## Search over biaxial strain in its plane for the target work function of MoTe2 (single layer)

For MoTe2 (single layer), we vary the biaxial strain in its plane and calculate the work function with PBE in GPAW until it meets 4.75 eV, within 0.01 eV. For this question, the workflow performs runs at 0, +1.5, +3 and +6 % and at no intermediate setting.

Starting at 0 %, the calculation gives 4.50 eV. An extreme setting gives the first value, and that value is too low. The search therefore continues on the one remaining side with +3 %, which returns 4.67 eV. We keep the direction and extend the step to +6 %. The result is 4.75 eV. The target of 4.75 eV is met within the tolerance, so no further run is needed.

For reference, the following table lists the runs described above in chronological order.

```
strain (%),work function (eV)
0,4.50
3,4.67
6,4.75
```